# Finding the pressure that gives Zn4CdTe5 (I-4m2) a chosen minimum direct gap

At which pressure does the minimum direct gap of Zn4CdTe5 (I-4m2) reach 1.48 eV, within 0.02 eV? Calculations with PBE+D4 in CP2K answer this. The choice is limited to 0, 2, 4 and 6 GPa, since these are the only settings at which runs can be made.

Starting at 0 GPa, the calculation gives 1.12 eV. The search began at the edge of the available settings, where the result came out too low. This leaves one direction open, and the run with 4 GPa gives 1.47 eV. This is within the tolerance of the target, so the search ends after two runs.